Finding the biaxial strain in the (100) plane at which the minimum direct gap of SiGeSnN4 (Pm) is 2.52 eV, within 0.02 eV, took several HSE06@PBE calculations in GPAW 26.7.0, which I describe below. Before these calculations, the structures were relaxed with PBEsol. Runs are possible only at -4.5, -3, -1.5 and 0 %, so that is the set of settings to choose from.

The first run, at 0 %, gave 2.88 eV. Since the starting run sat at the extreme end of the range and its result was already too high, the search could only move the other way. I tried -1.5 % next and got 2.82 eV. Going on in the same direction, to -3 %, seemed the natural next step, since the last one had not gone far enough. The result there was 2.70 eV. Drawing a straight line through the last two results puts the target at roughly -5.3 %. The closest setting I could use was -4.5 %, and there the result was 2.53 eV. Since this lies within the tolerance, the search was complete after four runs.